Picking one of the crystals of four elements by its effective electron mass

Question: which of these 12 crystals of four elements reaches an effective electron mass of 0.52 mₑ, within 0.03 mₑ? We answer it with GLLB-SC in GPAW, one candidate per run. The structures used here come from an earlier relaxation with r2SCAN, which is another method. We already know the minimum direct gap of every candidate from earlier calculations:

```
candidate,minimum direct gap (eV)
ZnCd3Te2Se2 (Amm2),1.07
Zn2Pb2SeS3 (P3m1),2.33
Sr2YSbO6 (Fm-3m),6.92
CsPbBrCl2 (P4/mmm),3.10
ZnCd3Te2Se2 (Cm),1.11
Sr2HfTiO6 (P4/mmm),4.80
BeCd2SeS2 (Imm2),2.88
Cd6Te4SeS (P3),1.04
MgIn4HgS8 (F-43m),2.17
YScIn2N4 (Cm),2.37
MgCd5SeS5 (Cm),2.54
ZrSi2GeO8 (C2/m),5.88
```

We use a trend from earlier results. In crystals of four elements, a larger minimum direct gap usually comes with a larger effective electron mass. We start with Zn2Pb2SeS3. Its effective electron mass comes out as 0.79 mₑ. The result is too high, so we go to a smaller minimum direct gap. The next candidate is Cd6Te4SeS (minimum direct gap 1.04 eV). We get 0.10 mₑ. A linear estimate from the last two results gives a minimum direct gap of about 1.83 eV. Among the crystals left, MgIn4HgS8 is nearest, at 2.17 eV. It gives 0.13 mₑ. Result of the search: none. The wanted crystal should have a minimum direct gap above 2.17 eV and below 2.33 eV. This follows from the search rule and the results so far. But no candidate we have not yet tried is in that range. The closest we got was 0.79 mₑ, for Zn2Pb2SeS3.